The question here is at which biaxial strain in the (001) plane the density of WMo (P2/m) reaches 14.76 g/cm³, within 0.03 g/cm³. Calculations with PBEsol in VASP are used to answer it. The available settings are limited to 0, +1, +2 and +3 %, and no runs are possible between or beyond them.

The search begins at +2 %. The result is 14.61 g/cm³. With the result too low, the choice of the next setting follows from the fact that stretching a crystal usually lowers its density. Running +1 % gives 14.78 g/cm³.

This meets the tolerance, and no further runs are needed. If one interpolates between the runs, the 14.76 g/cm³ mark would be hit at roughly +1.12 %.